For NdS (rock salt), the biaxial strain in the (001) plane yielding an in-plane stress of 2.0 GPa to within 0.4 GPa is sought. PET-OMat-S calculations with UPET are used for this purpose. The accessible settings were limited to -2, -1, +1 and +2 %, and no intermediate values were considered.

The search is started at -1 %, where -2.3 GPa is obtained.

The current value was too low. Given that more stretching needs more tensile stress, a run at +1 % was carried out, and 2.1 GPa was found.

The tolerance is therefore satisfied, and the search was completed after two runs.